Which of 13 films that contain zinc has an ionisation energy of 4.316 eV, within 0.090 eV? We calculate the ionisation energy one candidate at a time with PBEsol in SIESTA. Before the calculations, each crystal structure was relaxed with r2SCAN. Below, each candidate is given with its band gap from prior calculations.

| candidate | crystal structure | film | band gap (eV) |
|---|---|---|---|
| Zn2CdHg2Te5(010) | Imm2 | 6.7 Å | 1.36 |
| Mg4ZnO5(100) | C2/m | 12.9 Å | 0.24 |
| Mg5ZnO6(100) | C2/m | 12.7 Å | 3.46 |
| ZnHg2Te3(010) | Imm2 | 13.3 Å | 0.88 |
| ZnSe(11-20) | wurtzite | 8.1 Å | 2.42 |
| ZnS(11-20) | wurtzite | 7.7 Å | 3.06 |
| Na2HfZnO4(010) | C2/m | 7.8 Å | 1.72 |
| LuZnCuAs2(11-20) | P3m1 | 4.0 Å | 1.29 |
| MgZn4O5(110) | I4/mmm | 6.4 Å | 1.32 |
| BaZnF4(010) | Cmc2_1 | 7.3 Å | 4.90 |
| Zn5TeSeS3(010) | Imm2 | 7.9 Å | 1.75 |
| Zn4HgTe5(11-20) | R3m | 4.4 Å | 2.34 |
| ZnPbO2(010) | P2_1/m | 5.5 Å | 2.48 |

Earlier results for films that contain zinc show that a larger band gap mostly goes with a higher ionisation energy, which guides the choice of candidates.

Starting with Zn4HgTe5(11-20), we obtain an ionisation energy of 5.425 eV. This is too high, so a crystal with a smaller band gap follows: ZnHg2Te3(010), with 0.88 eV. It gives 4.971 eV. Since the value lies above the target, we choose Mg4ZnO5(100), a crystal with a smaller band gap (0.24 eV). It returns 4.036 eV. The search ends without a match. The results so far and the guiding rule place the wanted crystal at a band gap between 0.24 eV and 0.88 eV, yet no untried candidate lies in that interval. The closest result, 4.036 eV, belongs to Mg4ZnO5(100).